This memo sets out a search for the share of Ni replaced by Co giving LaNi5 (P6/mmm) a net spin moment per atom of 0.32 μB within 0.05 μB, using r2SCAN calculations in VASP. The crystal structures were relaxed beforehand with PBEsol. For this study, calculations are possible at 0, 20, 60, 80 and 100 % and at no other setting.

The first run, at 100 %, gives 1.23 μB. Because the first setting was at the edge of the range and its value was too high, the remaining settings all lie in one direction. 60 % follows and returns 0.85 μB. On a linear estimate the target lies at roughly 4 %, so the next run was at 0 %. It gives 0.29 μB. That lies within tolerance, and no further runs are needed.